The minimum direct gap of Na3LiICl3 (R3m) is to be brought to 2.711 eV, within 0.020 eV, by varying the biaxial strain in the (0001) plane. Each run is a PBEsol calculation in Quantum ESPRESSO. The accessible settings are limited to -1, 0, +1 and +2 %.

The search starts at 0 %, which gives 2.740 eV.
Too high. With one run the direction is unknown, so a second run is made at +2 %. It gives 2.872 eV.
The step went in the wrong direction. A run on the other side, at −1 %, yields 2.665 eV.
Result: no setting qualifies. The neighbours −1 % and 0 % bracket 2.711 eV without reaching the tolerance. 0 % is nearer, with 2.740 eV. On a straight line between them, 2.711 eV is reached at about −0.4 %.